Which of 12 crystals of four elements has a mean nearest-neighbour distance of 2.6368 Å, within 0.0100 Å? Candidates were calculated one at a time with PBE+D3(BJ) in GPAW. The candidates, with their mean atomic mass as already known:

\begin{tabular}{lrr}
\hline
candidate & structure & mean atomic mass (u) \\
\hline
NbWMo2Te8 & Pm & 124.1 \\
Zr2TiSe3S3 & P3m1 & 62.6 \\
Nb4Te2Se3S3 & P3m1 & 80.0 \\
SiSnPb2Cl12 & C2 & 61.7 \\
TaWMo2Se8 & Pmm2 & 99.0 \\
AlIn3Sb2P2 & Amm2 & 84.6 \\
MoSnSe3S & P3m1 & 80.6 \\
GaInTeSe & P6\_3mc & 97.8 \\
In2W2GeP & Amm2 & 116.8 \\
ZrGe2SnSe8 & Pmm2 & 82.2 \\
Sc2Sb2Te5Se & Cm & 105.0 \\
MgZnAsCl & P3m1 & 50.0 \\
\hline
\end{tabular}

Among crystals of four elements, earlier results had shown that the mean nearest-neighbour distance was mostly larger where the mean atomic mass was higher. The candidates were picked with this in mind. The calculation for MgZnAsCl, taken first, gave 2.4641 Å. Too low, so the search moved to a higher mean atomic mass, choosing ZrGe2SnSe8 at 82.2 u. It gave 2.5910 Å. From the last two results, a linear estimate placed the target near a mean atomic mass of 93.8 u. The candidate closest to this, GaInTeSe with 97.8 u, gave 2.6344 Å. This crystal met the target within the tolerance, so the search ended here.